Here we search for the biaxial strain in the (0001) plane that gives Hf3Se5S (R3) a band gap of 0.483 eV, within 0.006 eV, using rev-vdW-DF2 in VASP. Only the settings -1, -0.5, 0, +0.5 and +1 % are available for runs.

We start at 0 % and get 0.436 eV. This is below the target, but one point does not give a direction. A second run at −0.5 % gives 0.364 eV. From the last two runs, a linear estimate puts the target at about +0.33 %. At +0.5 %, the nearest available setting, the result is 0.481 eV. This meets the target within the tolerance, and the search ends.